Finding the pressure at which RbPbCl3 (cubic perovskite) reaches a target density

Finding the pressure at which the density of RbPbCl3 (cubic perovskite) is 3.82 g/cm³, within 0.01 g/cm³, took several r2SCAN calculations in VASP, which I describe below. Bear in mind that the calculations can be set up at 0, 0.5, 1 and 2 GPa and at no other settings.

The first setting was 0 GPa, with a result of 3.68 g/cm³. The value so far was too low, and since pressure raises the density, the next setting had to lie on the side that corrects this. I chose 0.5 GPa, which gave 3.75 g/cm³.

A straight line through the last two runs reaches the target at about 1.00 GPa, and the nearest setting available is 1 GPa, which gave 3.82 g/cm³. Since this lies within the tolerance, the search was complete after three runs.

The runs I mentioned are gathered in the following table, in the same order as I ran them.

| pressure (GPa) | density (g/cm³) |
|---|---|
| 0 | 3.68 |
| 0.5 | 3.75 |
| 1 | 3.82 |